This memo tracks a search: for AlN (P4_2/mnm), what share of Al replaced by Sc brings the refractive index at 589 nm with excitons to 2.30 within 0.02? Each run uses HSE06+BSE in VASP. The crystal structures had been relaxed beforehand with HSE06. Keep in mind that the calculations can only be done at 0, 25, 50, 75 and 100 %.

We start at 0 % and get 2.15. Too low at the very first setting, which was already at the edge of the range. So the search can only continue on one side, and 25 % is the next stop. It returns 2.30. That result is within the tolerance, which wraps up the search after two runs.